I had 10 crystals of three elements and wanted one with a maximum zone-centre phonon frequency without LO shift of 646 cm⁻¹, give or take 60 cm⁻¹. Using PBEsol in VASP 6.6.1, I calculated the maximum zone-centre phonon frequency without LO shift for one candidate after another.

For each candidate, the volume per atom is known from earlier calculations. Here are the values.

<table>
<tr><th>candidate</th><th>structure</th><th>volume per atom (Å³)</th></tr>
<tr><td>SiCO4</td><td>I4_1md</td><td>9.505</td></tr>
<tr><td>NaGaS2</td><td>I-42d</td><td>22.430</td></tr>
<tr><td>Ag2PdH4</td><td>I4/mmm</td><td>10.126</td></tr>
<tr><td>Cs3RbI4</td><td>Im-3m</td><td>44.935</td></tr>
<tr><td>In4BiP3</td><td>P-43m</td><td>28.188</td></tr>
<tr><td>ZrPbN2</td><td>R-3m</td><td>14.501</td></tr>
<tr><td>Mg2SeS</td><td>P6_3mc</td><td>24.287</td></tr>
<tr><td>AlSnTe2</td><td>P4/mmm</td><td>27.912</td></tr>
<tr><td>NaTaS3</td><td>R3c</td><td>20.738</td></tr>
<tr><td>Zr2TiC3</td><td>I4/mmm</td><td>11.895</td></tr>
</table>

For crystals of three elements, earlier results show a clear tendency: a larger volume per atom mostly comes with a lower maximum zone-centre phonon frequency without LO shift. I let this guide the choice.

I started with AlSnTe2, which gives 114 cm⁻¹.

The result is below the target, so I picked NaTaS3, whose volume per atom is smaller at 20.738 Å³. It gives 474 cm⁻¹.

A linear estimate points to a volume per atom of roughly 17.310 Å³. Among the remaining crystals, ZrPbN2 is closest at 14.501 Å³, and its result is 545 cm⁻¹.

Since the value is too low, I chose Zr2TiC3, with a volume per atom of 11.895 Å³, which is smaller. The result is 688 cm⁻¹.

So this is the crystal the search was meant to find.